# Determination of the pressure at which MgGe2PbN4 (Cm) reaches a specified lattice parameter c

The aim is to determine the pressure for which MgGe2PbN4 (Cm) attains a lattice parameter c of 5.176 Å, within a tolerance of 0.010 Å. The calculations are carried out in VASP 6.6.1 with PBE. Calculations are available only at the following settings: 0, 2, 4 and 8 GPa.

The initial setting is 0 GPa, and the corresponding result is 5.262 Å.

So far the result is too high. It is known that pressure usually shortens the lattice parameters. The search therefore moves to 2 GPa, which yields 5.231 Å.

From the last two runs, a linear estimate puts the target at about 5.5 GPa. Of the settings available, 4 GPa lies closest, and there the result is 5.204 Å.

A straight line through the last two runs reaches the target at about 6.1 GPa. The nearest available setting is 8 GPa, which gives 5.156 Å.

Between the neighbouring settings 4 GPa and 8 GPa the result passes the target of 5.176 Å, but neither setting comes within the tolerance. The setting 8 GPa gives the closest value, 5.156 Å. Interpolating linearly, the target would be reached at roughly 6.3 GPa.